A formation energy of -0.674 eV/atom, within 0.020 eV/atom, is wanted from one of 11 crystals that contain selenium. Calculations with revPBE+D3(BJ) in SIESTA test the candidates one after another. The mean atomic mass of every candidate is known in advance. It is listed below.

```
candidate     structure  mean atomic mass (u)
Ga2SeS            P-3m1                    63
Cd5HgTe2SeS3         Pm                    99
Mg4As2Se          P-6m2                    47
MgHg4Te4Se          R3m                   142
Ga8Te2Se3S3        P3m1                    72
BeHg4Te4Se          R3m                   140
Cd5HgSe3S3           Pm                    91
Cd3Se2S           I-4m2                    88
In8Te2Se3S3        P3m1                    94
Al8Te2Se3S3        P3m1                    50
In2SeS            P-3m1                    85
```

For crystals that contain selenium, earlier results show that a higher mean atomic mass mostly goes with a higher formation energy. This guides the choice.

In8Te2Se3S3 is tried first. Its formation energy is -0.483 eV/atom.

We need to come down, so we choose Ga2SeS, whose mean atomic mass is lower, at 63 u. This gives -0.680 eV/atom.

That matches the target of -0.674 eV/atom. The search ends here.